The aim is to find the biaxial strain in the (001) plane at which the density of SiTe2 (Ibam) reaches 4.521 g/cm³ within 0.010 g/cm³. Each run uses r2SCAN+D3(BJ) in the unnamed plane-wave code. Only the settings -1.5, -0.75, 0, +0.75 and +1.5 % are available for calculation.

The search starts at −1.5 %, which gives 4.653 g/cm³. The last result was too high. The relevant physical fact is that stretching a crystal usually lowers its density. Accordingly, −0.75 % was chosen next. This run gave 4.585 g/cm³. From a straight line through the last two results, the target lies at about −0.04 %. The next run is at 0 % and gives 4.518 g/cm³. This is within the tolerance. The search is complete.